The aim is to find the pressure at which WMoO6 (P4/mmm) has a lattice parameter c of 7.5492 Å, to within 0.0070 Å. Calculations were performed with PBEsol using VASP. Calculations are available only at the following settings: 0, 5, 10 and 15 GPa.

A first calculation at 0 GPa gives 7.5985 Å.
As pressure usually shortens the lattice parameters, and the value obtained so far was too high, the search continued with 5 GPa. The result was 7.5470 Å.
This meets the target: at 5 GPa, the value is 7.5470 Å.